The question is which biaxial strain in the (0001) plane gives AlBiO3 (R3c) a strain normal to the plane of 0.5 %, within a tolerance of 0.1 %. Each step is a calculation with PBEsol, carried out in GPAW 26.7.0. Runs are available at -2, -1, +1 and +2 % and at no other settings.

A first calculation at +2 % yields -0.8 %. It is known that a crystal that is stretched in a plane usually gets thinner across it. Since the value found so far is too low, the search shifts accordingly to +1 %, where the result is -0.4 %.

A straight line through the last two runs reaches the target at about -1.2 %. The nearest available setting is -1 %, which gives 0.5 %. This result is close enough to the target of 0.5 %, and the search stops.